## Setting strain along [11-20] under uniaxial stress to reach a given Fermi velocity in TiMoSeS (P3m1)

The strain along [11-20] under uniaxial stress giving TiMoSeS (P3m1) a Fermi velocity of 3.83 ×10⁵ m/s (within 0.01 ×10⁵ m/s) is sought. Each run uses PBEsol in VASP 6.6.1. Runs are available only at -1.5, -0.75, 0, +0.75 and +1.5 %.

Run 1, at 0 %: 3.80 ×10⁵ m/s. Too low. One run does not show the direction, so a second run at +0.75 %: 3.76 ×10⁵ m/s. A line through the last two results gives about -0.56 %. Nearest setting is -0.75 %, result 3.81 ×10⁵ m/s. Estimate by straight line: -1.35 %. Next run at -1.5 %: 3.83 ×10⁵ m/s. This is within the tolerance around the target of 3.83 ×10⁵ m/s, so the search ends here after four runs.